### Searching crystals of space group R-3m for a target c-axis lattice thermal conductivity at 300 K

Which of 11 crystals of space group R-3m has a c-axis lattice thermal conductivity at 300 K of 4.7 W/(m K), within 0.2 W/(m K)? We calculate the c-axis lattice thermal conductivity at 300 K candidate by candidate with PBEsol in VASP 6.6.1.

The table below lists the Debye temperature of each candidate from earlier calculations.

| candidate | elastic Debye temperature (K) |
|---|---|
| KLaTe2 | 177.3 |
| CsScSe2 | 247.2 |
| ScAl2GaN4 | 907.9 |
| K4ZnAs2 | 180.8 |
| Mg3ZnO4 | 755.1 |
| CsLaSe2 | 195.1 |
| CsYSe2 | 225.1 |
| CdGeN2 | 481.4 |
| KYTe2 | 202.0 |
| Ba2PCl | 207.6 |
| Sr2PCl | 264.3 |

Earlier results for crystals of space group R-3m show that those with a higher Debye temperature mostly have a higher c-axis lattice thermal conductivity at 300 K. This guides the choice of the next candidate.

We start with KLaTe2. The calculation gives 1.4 W/(m K).

Too low. Next comes CdGeN2, with a higher Debye temperature of 481.4 K. We obtain 4.6 W/(m K).

This crystal is the one the search looks for, and the search ends after two runs.